## Searching crystals of two elements for a wanted volume per atom

The goal is a volume per atom of 16.382 Å³, within 0.600 Å³. The candidates are 9 crystals of two elements. We calculate them one after the other with r2SCAN+rVV10, using VASP.

For every candidate, the mean atomic mass is known in advance. Here it is.

```
candidate     structure  mean atomic mass (u)
InSb        zinc blende                 118.3
Sn6O              P-31c                 104.0
IrRu2         CdI2 type                 131.5
Ti3Al          P6_3/mmc                  42.6
Al2Pd      antifluorite                  53.5
SnPb          CsCl type                 163.0
CuO                Cmce                  39.8
Al2Ru      antifluorite                  51.7
SiGe3             P-3m1                  61.5
```

Which candidate comes next? For crystals of two elements, earlier results help. A higher mean atomic mass there mostly means a larger volume per atom.

Candidate 1 is SiGe3. We get a volume per atom of 21.971 Å³. The result is too high. Next comes a crystal with a lower mean atomic mass. We take CuO (39.8 u) and get 9.918 Å³. The linear estimate for the mean atomic mass is about 51.4 u. No crystal left matches it exactly. Al2Ru comes closest with 51.7 u and gives 16.357 Å³. This value is close enough to 16.382 Å³. We have found our crystal.